# A crystal with a chosen minimum direct gap, picked from films with (11-20) faces that contain selenium

Target: a minimum direct gap of 1.36 eV, within 0.06 eV. Candidates: 13 films with (11-20) faces that contain selenium. Each is calculated in turn with PBEsol in VASP.

Mean nearest-neighbour distance for each candidate, from earlier calculations:

```
candidate          crystal structure    film  mean nearest-neighbour distance (Å)
Mg2Zn2SeS3(11-20)               P3m1   9.8 Å                                2.344
GeSn2Te2Se(11-20)               P3m1   4.3 Å                                2.748
InCuSe2(11-20)                   R3m   8.2 Å                                2.419
Pb3SeS2(11-20)                 P-3m1   8.4 Å                                2.747
GeSb2Se4(11-20)                 R-3m   7.7 Å                                2.512
ZnSe(11-20)                 wurtzite   7.9 Å                                2.389
MgZn3CdSe5(11-20)                R3m   6.1 Å                                2.430
Cd5SeS4(11-20)                   R3m   8.3 Å                                2.486
MgCdSeS(11-20)                   R3m   8.3 Å                                2.463
Cd5Te2SeS2(11-20)                R3m   4.3 Å                                2.538
ScTlSe2(11-20)                  R-3m   5.9 Å                                2.735
CdSe(11-20)                 wurtzite  10.8 Å                                2.599
MgSnPbSe3(11-20)                P3m1   8.3 Å                                2.692
```

For films with (11-20) faces that contain selenium, earlier results indicate that the minimum direct gap is mostly smaller where the mean nearest-neighbour distance is larger. The search uses this to decide which candidate to try.

Starting with Cd5SeS4(11-20) gives a minimum direct gap of 1.59 eV. The result is above the target. Cd5Te2SeS2(11-20) has a larger mean nearest-neighbour distance (2.538 Å) and is tried next. It gives 1.99 eV. The rule of thumb fails for Cd5Te2SeS2(11-20). Its result lies further from the target. Other things than the mean nearest-neighbour distance matter too. Search continues. We are above the target, so the next crystal should have a larger mean nearest-neighbour distance. MgSnPbSe3(11-20) fits, with 2.692 Å, and gives 1.35 eV. That matches 1.36 eV. Search done after three runs.